Calculations with r2SCAN in the unnamed plane-wave code tell us at which strain along [001] under uniaxial stress the uniaxial stress of GaBi (zinc blende) equals -0.7 GPa within 0.1 GPa. Only the settings -1.6, -0.8, +0.8 and +1.6 % are available for a run, and the search stays within them.

At +0.8 %, the first calculation yields 0.3 GPa.

At this point the value is too high. The next run uses -0.8 %, because more stretching needs more tensile stress, and it gives -0.3 GPa.

A straight line through the last two runs reaches the target at about -1.87 %. The nearest available setting is -1.6 %, and it gives -0.7 GPa.

The result falls within the tolerance, which completes the search.